## A search over the biaxial strain in the (010) plane for a target volume per atom of VSbBr8 (P2)

The question is this. At which biaxial strain in the (010) plane does the volume per atom of VSbBr8 (P2) reach 29.1 Å³, within 0.1 Å³? Calculations with PBE+D3(BJ) in VASP 6.6.1 will answer it. Only the settings -4.5, -3, -1.5 and 0 % can be computed. Values between them are not available.

The first run, at 0 %, gives 30.6 Å³. So far the result is too high. It is known that stretching a crystal usually gives it more volume. The search therefore moves to -1.5 %. The value there is 30.0 Å³. The value approached the target without reaching it. We therefore go on to -3 %, which yields 29.5 Å³. On a linear estimate, the target lies at about -4.2 %. The nearest setting we can use is -4.5 %. There the value is 29.1 Å³. The run at -4.5 % gives 29.1 Å³, which meets the target of 29.1 Å³. This required four runs.